At which pressure does the Fermi velocity of CrSb (NiAs type) come to 2.960 ×10⁵ m/s, within 0.040 ×10⁵ m/s? We answer this with calculations using LDA in VASP 6.6.1. We restrict the calculations to the settings 0, 5, 10 and 15 GPa, since the setup admits no others.

We begin with a run at 5 GPa. It gives 3.188 ×10⁵ m/s. This is too high, and one run does not show which way to go, so we make a second run at 15 GPa. It gives 2.748 ×10⁵ m/s.

From a linear estimate through the last two points, the target lies at about 10.2 GPa. At the nearest setting, 10 GPa, we find 2.939 ×10⁵ m/s. This is close enough to the target of 2.960 ×10⁵ m/s, and the protocol ends after three runs.